Finding the biaxial strain in the (100) plane that gives Ti3NbO8 (Pmm2) the wanted volume per atom

We looked for the biaxial strain in the (100) plane at which the volume per atom of Ti3NbO8 (Pmm2) comes to 18.0 Å³, give or take 0.1 Å³. All runs were done with PBEsol in Quantum ESPRESSO 7.5. We only have calculations at 0, +1.5, +3 and +4.5 %, so those are the settings to choose from.

The search begins at 0 %, with a result of 17.3 Å³. So far the result is too low. We know that stretching a crystal usually gives it more volume, so the search moves to +3 %. That run gives 17.9 Å³. It is within the tolerance, so the search is done after two runs.